One candidate at a time, the effective hole mass of 10 crystals of four elements is calculated with RPBE in SIESTA until one lies within 0.060 mₑ of 0.425 mₑ. Relaxation of the crystal structures had been done beforehand with r2SCAN.

Earlier calculations give the band gap of each candidate, as listed below.

```
candidate	band gap (eV)
LaHfNO2 (Pmma)	1.416
La2YAlO6 (P2_1)	4.301
Zn2Cd3HgS6 (Cm)	1.296
Al2B4P5N (C222)	0.457
SiGe2SnO8 (C2/c)	1.827
LaY2AlO6 (Cmc2_1)	4.620
LaYSc2O6 (P-3m1)	3.316
Al2B4PN5 (C222)	2.168
SrZn2AsP (P4mm)	0.394
HfTiPb2O6 (I4mm)	2.292
```

For crystals of four elements, earlier results point to a link: a larger band gap usually comes with a larger effective hole mass. The search uses this as a guide.

First in line is La2YAlO6, whose effective hole mass is 1.855 mₑ. With the result too high, Zn2Cd3HgS6 is chosen for its smaller band gap of 1.296 eV. It yields 0.406 mₑ. Thus the crystal being looked for is found after two runs.